Among 17 crystals of three elements, a crystal is sought whose longitudinal speed of sound is 2.92 km/s, to within 0.20 km/s. For this purpose the longitudinal speed of sound is calculated candidate by candidate with PET-OMAD-S using UPET 0.3.1. The mean atomic mass of each candidate is already known and is listed in the table below.

```
candidate	mean atomic mass (u)
InAgSe2 (R-3m)	95.16
Si3SnC4 (P-43m)	31.38
CsBiS2 (R-3m)	101.50
Ga7BN8 (Pm)	38.18
ZrTa3Si4 (Pm)	93.30
Ga2AsP (P-4m2)	61.34
SrWSe4 (I4_1/a)	97.89
Pd4Te5Se3 (R3)	108.38
SnPb4Te5 (I4/mmm)	158.55
ZrHfBe10 (P6/mmm)	29.99
TaNbMo2 (Cmm2)	116.44
GaAlSb2 (I-42d)	85.06
ZrTi2Os3 (P-3m1)	126.27
Ga4SbAs3 (P-43m)	78.18
ScAl2Ni3 (P-3m1)	45.83
KMgSb (P4/nmm)	61.72
Al6Cu2Ir (P2/m)	53.47
```

For crystals of three elements, a higher mean atomic mass has mostly been found to go with a lower longitudinal speed of sound in earlier results, and the choice of the next candidate is guided accordingly.

The search begins with Ga7BN8, and its longitudinal speed of sound is found to be 7.60 km/s. Since the value exceeds the target, a candidate with a higher mean atomic mass is chosen, namely ZrTi2Os3 (126.27 u). The calculation yields 5.14 km/s. To lower the result, a crystal with a higher mean atomic mass is required, and SnPb4Te5, with 158.55 u, is selected. It gives 2.93 km/s. The target of 2.92 km/s is met within the tolerance, and the search among the crystals ends here.